The question was which of these 10 crystals of four elements reaches a maximum zone-centre phonon frequency without LO shift of 743 cm⁻¹, give or take 20 cm⁻¹. I worked through them one by one with SevenNet-0+D3(BJ) in SevenNet. From earlier calculations, the volume per atom of each candidate is already known:

| candidate | volume per atom (Å³) |
|---|---|
| SrLi3InTe4 (P-43m) | 32.76 |
| Ga4SiSnO10 (Amm2) | 11.19 |
| GaInCu2O4 (Pmma) | 12.56 |
| KLiNb2O6 (R3) | 12.63 |
| BaLiGaF6 (P-31c) | 14.92 |
| Li2HgGeO4 (C222_1) | 12.78 |
| Mg2SiGeO6 (R3) | 9.37 |
| LiAgAu2Br8 (P-1) | 26.19 |
| ScGa2InO6 (R3) | 11.08 |
| GaTlSeS (P3m1) | 25.27 |

The choice was guided by earlier results on crystals of four elements: those with a larger volume per atom mostly have a lower maximum zone-centre phonon frequency without LO shift.

First up was ScGa2InO6, at 639 cm⁻¹. Too low. Next I took Mg2SiGeO6, whose volume per atom is smaller (9.37 Å³), and got 743 cm⁻¹. That makes this the crystal I was after, matching 743 cm⁻¹ closely enough.